### The biaxial strain in the (010) plane needed for a given strain normal to the plane of HfTi3Si4 (Pmmm)

Here I looked for the biaxial strain in the (010) plane that gives HfTi3Si4 (Pmmm) a strain normal to the plane of 0.64 %, allowing a deviation of 0.10 %. All runs used PBEsol in VASP 6.6.1. Since the calculations can only be done at -1, -0.5, +0.5 and +1 %, the question really comes down to which of these settings gets closest.

Starting at +0.5 %, the value is -0.67 %.

The current result is too low, and a crystal that is stretched in a plane usually gets thinner across it. Putting those two together, the next setting to try was -0.5 %. It gave 0.60 %.

Since this is within the tolerance, the search is finished, with two runs in total.